## Matching a given band gap among crystals of space group C2/m

The aim is to find which of 11 crystals of space group C2/m has a band gap of 4.69 eV, within 0.20 eV. The band gap is calculated for one candidate at a time with HSE06 in VASP. Before these calculations, the structures had been relaxed with PBEsol. For each candidate, the mean atomic mass is known in advance. The values are:

| candidate | mean atomic mass (u) |
|---|---|
| Sc2O3 | 27.6 |
| YAl4N5 | 26.7 |
| MgNb2O6 | 34.0 |
| Y2ScInN4 | 49.2 |
| Y2ScGaN4 | 43.6 |
| Sr2NiTeO6 | 45.8 |
| BaZr2O5 | 50.0 |
| Na2CdSnSe4 | 74.1 |
| Sc2Ti2O7 | 27.1 |
| Li5SbO5 | 21.5 |
| Y2ScAlN4 | 38.2 |

Among crystals of space group C2/m, earlier calculations indicate that those with a higher mean atomic mass generally have a smaller band gap, and the selection was made on this basis.

1. Y2ScInN4 is calculated first and gives 1.99 eV.
2. This result is too low, so a crystal with a lower mean atomic mass is taken next: YAl4N5, with 26.7 u. It gives 3.04 eV.
3. The value falls short of the target. The next candidate therefore has a lower mean atomic mass: Li5SbO5, at 21.5 u, which gives 4.76 eV.

Its value lies within the tolerance, and it is thus the crystal sought.